Finding the biaxial strain in the (100) plane that gives Ga3AlN4 (Cm) a chosen minimum direct gap

The aim is to find the biaxial strain in the (100) plane at which Ga3AlN4 (Cm) has a minimum direct gap of 3.161 eV, to within 0.020 eV. Each trial setting is calculated with HSE06@PBE using GPAW. The crystal structures used here had been relaxed beforehand with PBE. Runs are available at 0, +1, +2 and +3 % and at no other settings.

At 0 %, the starting point, the calculation yields 3.478 eV.

With the first run at a limit of the range and its value too high, the remaining choices all lie on one side. The run at +1 % yields 3.335 eV.

From the last two results, a linear estimate places the target at roughly +2.2 %. The run at +2 %, the nearest available setting, yields 3.160 eV.

The result is close enough to the target of 3.161 eV, and no further runs are needed.